Which of 8 films with (110) faces comes to an ionisation energy of 5.722 eV, give or take 0.060 eV? To find out, r2SCAN calculations in GPAW 26.7.0 are run for one candidate at a time. The table below lists the band gap for each candidate, taken from earlier calculations.

```
candidate	crystal structure	film	band gap (eV)
HgS(110)	zinc blende	4.2 Å	1.48
CdGeP2(110)	I-42d	8.1 Å	1.11
Na3BrCl2(110)	I4/mmm	5.7 Å	5.63
ZnO(110)	zinc blende	9.7 Å	1.54
Cs2PtBr6(110)	Fm-3m	11.3 Å	1.56
AlAs(110)	zinc blende	8.1 Å	1.53
AlSb(110)	zinc blende	13.1 Å	0.97
InCuTe2(110)	I-42d	6.7 Å	0.64
```

Within films with (110) faces, previous results suggest that a larger band gap usually comes with a higher ionisation energy, so the band gap serves as a guide.

1. The crystal Cs2PtBr6(110) comes first, and its ionisation energy turns out to be 6.600 eV.
2. As the result is too high, the search moves to a smaller band gap and takes AlSb(110) (0.97 eV), which comes out at 5.096 eV.
3. Following a straight line through the last two results, the target should lie at a band gap of about 1.22 eV. The nearest candidate still available is CdGeP2(110), with 1.11 eV, and it gives 5.566 eV.
4. Since the result lies below the target, the next candidate should have a larger band gap. The crystal HgS(110), with 1.48 eV, gives 5.753 eV.

This result lies within the tolerance, and the crystal is the one sought.